At which pressure does the mean nearest-neighbour distance of Si3SnO8 (C2/m) come to 1.7967 Å, within 0.0010 Å? We find out with WC in SIESTA. The runs exist for 0, 3, 6 and 9 GPa, and for no other settings.

Run one uses 0 GPa and yields 1.8155 Å.

Here pressure usually brings the atoms closer together. Our result is too high, so 3 GPa is the sensible next step. It yields 1.8087 Å.

The last two runs give a linear estimate of about 8.3 GPa. We choose 9 GPa, the closest setting, and find 1.7962 Å.

This lies within the tolerance of the target, so the search ends.

Here are all the runs in order.

| pressure (GPa) | mean nearest-neighbour distance (Å) |
|---|---|
| 0 | 1.8155 |
| 3 | 1.8087 |
| 9 | 1.7962 |